### Matching a target density of states near the Fermi level within crystals that contain magnesium

Which of these 8 crystals that contain magnesium reaches a density of states near the Fermi level of 0.87 states/eV per atom (within 0.01 states/eV per atom)? We check one candidate after another with r2SCAN+D4 calculations in VASP.

For each candidate, the mean nearest-neighbour distance is already known from earlier calculations:

```
candidate          mean nearest-neighbour distance (Å)
Mg2Cd2TeS3 (Pmmm)                                 2.69
MgAg (R-3m)                                       2.89
MgAu (CsCl type)                                  2.82
MgAg2 (Cmcm)                                      2.82
MgAgSb (P4/nmm)                                   2.90
MgAg (CsCl type)                                  2.85
LiMg2Ag (Heusler)                                 2.86
SrMg (CsCl type)                                  3.62
```

The choice is guided by a trend seen in earlier results for crystals that contain magnesium: the ones with a larger mean nearest-neighbour distance mostly have a higher density of states near the Fermi level. Our first calculation is for MgAg (CsCl type). The result is 0.27 states/eV per atom. To bring the value up, we choose a crystal with a larger mean nearest-neighbour distance, namely SrMg (3.62 Å). The result is 0.87 states/eV per atom. The result falls inside the tolerance, so this crystal is the one we were after.